The question was at which biaxial strain in the (11-20) plane the band gap of Ga2O3 (R-3c) reaches 2.495 eV, to within 0.007 eV. I've tried to answer it with PBE calculations in VASP 6.6.1. Bear in mind that the only settings available for runs are -1.5, -1, -0.5 and 0 %.

I started at 0 %, which gave 2.344 eV.

The opening run took the setting at one limit of the range and fell short. Every remaining candidate therefore lay on one side, and -0.5 % came next, giving 2.394 eV.

A linear estimate from the last two points puts the target at roughly -1.51 %, so the next run was at -1.5 %, the closest available setting, giving 2.490 eV.

That falls within the tolerance, so no further runs were needed.